This search finds the biaxial strain in the (001) plane that gives CaMgZn4As4 (P2/m) a maximum zone-centre phonon frequency without LO shift of 250 cm⁻¹, within 1 cm⁻¹. Each run is a PET-OMAD-S calculation in UPET. Calculations are available only at -3.6, -2.4, -1.2 and 0 %.

A first calculation at 0 % returns 237 cm⁻¹.

Since the first run sat at the edge of the available settings and fell short of the target, the search can move in one direction only. -1.2 % comes next and yields 243 cm⁻¹.

A straight line through the last two runs reaches the target at about -2.6 %. The nearest available setting, -2.4 %, gives 248 cm⁻¹.

That moved toward the target but fell short, so the search continues to -3.6 %, which gives 253 cm⁻¹.

The search ends without a match. The neighbouring settings -3.6 % and -2.4 % give results on either side of 250 cm⁻¹, both outside the tolerance. -2.4 % comes closest, with 248 cm⁻¹. Linear interpolation puts the target at about -2.9 %.